We searched for the biaxial strain in the (001) plane that gave ZrInCuBi (P4/nmm) a density of 9.485 g/cm³, within 0.020 g/cm³. The calculations used PBE in Quantum ESPRESSO. We could run the calculations at -2, -1, 0, +1 and +2 % and at no other settings.

A first run at 0 % came out at 9.291 g/cm³. Stretching a crystal usually lowers its density. The value so far was too low, so this fixed the side to search. We ran −1 % and obtained 9.382 g/cm³. We drew a straight line through the last two results. It hit the target near −2.1 %. We ran the closest setting, −2 %, and got 9.483 g/cm³. That fell within the tolerance. No further run was needed.